Among 11 crystals of space group R3, we search for one with a Young's modulus of 301 GPa within 10 GPa, calculating each candidate separately with r2SCAN in VASP.

The volume per atom of each candidate is known from earlier calculations and is listed in the table below.

```json
[
  {"candidate": "Cd6Se5S", "volume per atom (Å³)": 28.32},
  {"candidate": "ScAlGa2O6", "volume per atom (Å³)": 9.92},
  {"candidate": "Si13Ge", "volume per atom (Å³)": 20.28},
  {"candidate": "Al3GaO6", "volume per atom (Å³)": 8.78},
  {"candidate": "Hg6Se5S", "volume per atom (Å³)": 29.09},
  {"candidate": "Co3PdSi4", "volume per atom (Å³)": 11.39},
  {"candidate": "Si13Sn", "volume per atom (Å³)": 20.96},
  {"candidate": "Co3PtSi4", "volume per atom (Å³)": 11.48},
  {"candidate": "TiPbBi2O6", "volume per atom (Å³)": 14.94},
  {"candidate": "Co3NiSi4", "volume per atom (Å³)": 10.64},
  {"candidate": "AlGa3O6", "volume per atom (Å³)": 9.38}
]
```

The next candidate was chosen using a trend from earlier results for crystals of space group R3: a larger volume per atom mostly goes with a lower Young's modulus.

Co3PdSi4 is calculated first, with a result of 248 GPa.

This is too low, so a crystal with a smaller volume per atom is next: Al3GaO6, whose volume per atom is 8.78 Å³. It gives 372 GPa.

A straight line through the last two results suggests a volume per atom near 10.27 Å³. Of those remaining, ScAlGa2O6 (9.92 Å³) is closest, and it gives 268 GPa.

The result is below the target, so we choose a crystal with a smaller volume per atom, namely AlGa3O6 (9.38 Å³). It gives 304 GPa.

This crystal meets the target within the tolerance, which ended the search after four runs.